Search over strain along [0001] under uniaxial stress for a target volume per atom in Hg3Te2Se (P3m1)

This section determines the strain along [0001] under uniaxial stress at which Hg3Te2Se (P3m1) has a volume per atom of 32.57 Å³, within 0.02 Å³, using PET-OMAD-S in UPET. At present, runs can be set up at -3.6, -2.4, -1.2 and 0 % only.

With the first setting, 0 %, the value is 32.70 Å³. Because stretching a crystal usually gives it more volume, a value that is too high calls for a move toward -1.2 %. The run there gives 32.56 Å³.

That is close enough to 32.57 Å³, so the search stops after two runs. By interpolation, the value of exactly 32.57 Å³ corresponds to about -1.11 %.